To identify, among 11 crystals with the rock-salt structure, a crystal with a maximum zone-centre phonon frequency without LO shift of 365.08 cm⁻¹ to within 20.00 cm⁻¹, r2SCAN calculations in GPAW 26.7.0 are carried out for one candidate after another.

For each candidate the bulk modulus has been computed before, and the results are set out here.

| candidate | bulk modulus (GPa) |
|---|---|
| ScBi | 63.7 |
| CaSe | 52.2 |
| NaBr | 22.6 |
| TaSi | 168.9 |
| CdTe | 54.5 |
| CsBr | 12.0 |
| SrSe | 45.0 |
| NbC | 310.5 |
| PbSe | 51.9 |
| BaSe | 38.9 |
| AlN | 273.6 |

Earlier results for crystals with the rock-salt structure show that those with a higher bulk modulus mostly have a higher maximum zone-centre phonon frequency without LO shift, and this guides the choice of candidate.

The calculation for NaBr, the first candidate, yields 141.24 cm⁻¹.

To raise the result, a candidate with a higher bulk modulus is needed, and TaSi (168.9 GPa) is calculated next, giving 358.88 cm⁻¹.

This is the crystal that was sought, and the search ends after two runs.